# Matching a set formation energy within crystals of the CdI2 type

Among 10 crystals of the CdI2 type, the search looks for a formation energy of −1.127 eV/atom, within 0.060 eV/atom. Each candidate receives its own calculation with LDA in SIESTA. The table below gives the known mean atomic mass for all candidates.

\begin{tabular}{lr}
\hline
candidate & mean atomic mass (u) \\
\hline
ZrSe2 & 83.1 \\
BaGe2 & 94.2 \\
RhRu2 & 101.7 \\
PtSe2 & 117.7 \\
MgI2 & 92.7 \\
Mg2Pb & 85.3 \\
PtTe2 & 150.1 \\
PtS2 & 86.4 \\
Ga2Pb & 115.5 \\
VS2 & 38.4 \\
\hline
\end{tabular}

For crystals of the CdI2 type, earlier results link a higher mean atomic mass to a higher formation energy in most cases. The choice of the next candidate follows this trend.

1. A calculation for Ga2Pb, the first candidate, gives a formation energy of 0.105 eV/atom.
2. Too high. A candidate with a lower mean atomic mass follows, namely VS2 at 38.4 u, and yields −1.150 eV/atom.

The crystal therefore fits the target, which ends the search.